### Screening crystals that contain scandium for a target formation energy

Aim: among 8 crystals that contain scandium, find one with a formation energy of -2.91 eV/atom, within 0.09 eV/atom. Candidates are calculated one by one with PBE in VASP.

Earlier calculations give the following mean nearest-neighbour distance for the candidates.

| candidate | structure | mean nearest-neighbour distance (Å) |
|---|---|---|
| ScTi4TaGa8 | C2/m | 2.645 |
| BaSc2SnO6 | R32 | 2.070 |
| Mg2Sc | I4_1/amd | 3.072 |
| ScAl8Cu4 | I4/mmm | 2.622 |
| KScSn2O6 | P4/mmm | 2.176 |
| Sc3InO6 | Cm | 2.060 |
| ScGa3Cu4O8 | P-3m1 | 1.911 |
| Y2ScInN4 | R3m | 2.359 |

Guide for the search: in crystals that contain scandium, earlier results pair a larger mean nearest-neighbour distance mostly with a higher formation energy.

For Mg2Sc, calculated first, the result is 0.00 eV/atom.

A smaller mean nearest-neighbour distance should lower the result. Candidate Sc3InO6 (2.060 Å) gives -2.94 eV/atom.

That matches the target within tolerance. The search ends with this crystal.